Suppose we need the strain normal to the plane of InAlN2 (P3m1) to be 1.012 %, to within 0.100 %. At which biaxial strain in the (0001) plane does that happen? Calculations with PET-OMat-S in UPET can tell us. In this tutorial, the only settings we can run are -2, -1, +1 and +2 %.

Starting at +1 %, the result is -0.508 %. So far the value is too low. Since a crystal that is stretched in a plane usually gets thinner across it, the next setting should lie on the side this points to, so we try -1 %. It gives 0.513 %. A straight line through the last two runs reaches the target at about -2.0 %. The nearest available setting is -2 %, which gives 1.050 %. Here the result matches the target of 1.012 % within the tolerance, and the search ends.